Target: a Young's modulus of 191 GPa, within 7 GPa, among 10 crystals that contain tin. Method: MACE-MPA-0 in MACE, one candidate per run. The following values of volume per atom come from earlier calculations on the candidates.

| candidate | volume per atom (Å³) |
|---|---|
| GeSnBi4Te8 (C2/m) | 32.9 |
| KSn2BiO6 (P4/mmm) | 13.7 |
| TiSi2SnO8 (Cmmm) | 9.7 |
| GeSn3C2 (C222_1) | 20.1 |
| SiSn (zinc blende) | 27.3 |
| Sc2SnPbO6 (Pmn2_1) | 13.0 |
| Ba3ZrNbSnO9 (Amm2) | 14.9 |
| Cu2GeSnO4 (P-3m1) | 13.7 |
| Si14Ge4SnC (P1) | 20.5 |
| GaSn11 (Cm) | 27.7 |

The choice of candidates is guided by a trend seen in earlier results for crystals that contain tin: where the volume per atom is larger, the Young's modulus is mostly lower.

The first candidate is GaSn11, with a Young's modulus of 28 GPa. The value is too low, so the search turns to a smaller volume per atom: Ba3ZrNbSnO9, at 14.9 Å³, gives 195 GPa. The result for Ba3ZrNbSnO9, 195 GPa, meets the target, and the search ends there after two runs.